Selecting among crystals with the cubic perovskite structure by elastic constant C11

The task is to find, among 8 crystals with the cubic perovskite structure, a crystal whose elastic constant C11 is 43.4 GPa within 10.0 GPa. Each candidate is calculated in turn with PET-MAD-S 1.6, using UPET.

The mean nearest-neighbour distance of every candidate is already known from earlier calculations. The table lists these values.

```
candidate  mean nearest-neighbour distance (Å)
CsPbI3                                  3.4364
CaMoO3                                  2.1262
BaMoO3                                  2.1874
SrGeO3                                  2.0609
BaLiH3                                  2.1594
SrMoO3                                  2.1497
CaTiO3                                  2.0847
CsPbBr3                                 3.2145
```

The choice of candidate rests on a trend from earlier results for crystals with the cubic perovskite structure. Those with a larger mean nearest-neighbour distance mostly show a lower elastic constant C11. The calculation for SrMoO3, the first candidate, gives 311.3 GPa. The result is too high. With a larger mean nearest-neighbour distance of 3.2145 Å, CsPbBr3 is next and gives 44.3 GPa. This crystal is the one sought, and the search ends.